At which strain along [1-100] under uniaxial stress does the maximum zone-centre phonon frequency without LO shift of LiAlO2 (R-3m) come to 699.45 cm⁻¹, within a tolerance of 0.50 cm⁻¹? To answer this, a series of PBE calculations was run in VASP. Calculations are available only at 0, +0.8, +1.6 and +2.4 %, so the answer can be given only in terms of these settings.

The first setting tried is 0 %, which gives 703.04 cm⁻¹. The opening run used a setting at the limit of the range, and its value turned out to be too high. This left only one side of the range open, so the search moved on to +1.6 %, where the value was 696.33 cm⁻¹.

A linear estimate based on the last two runs puts the target near +0.86 %. Since the closest setting available is +0.8 %, the run is made there, with a result of 699.55 cm⁻¹. This lies within the tolerance of the target, and the search therefore ends here.